### Search over pressure for a target volume per atom of Pb4SeS3 (R-3m)

At which pressure does the volume per atom of Pb4SeS3 (R-3m) reach 26.673 Å³, within 0.100 Å³? This is determined by calculations with PW91 in SIESTA 5.4.2. No settings other than 0, 1.5, 3 and 6 GPa can be run.

Starting at 1.5 GPa, a value of 27.334 Å³ is found. Result so far: too high. It is known that pressure lowers the volume per atom. Accordingly, 3 GPa was run next and gave 26.714 Å³. This meets the target of 26.673 Å³ within the tolerance. No further runs were made.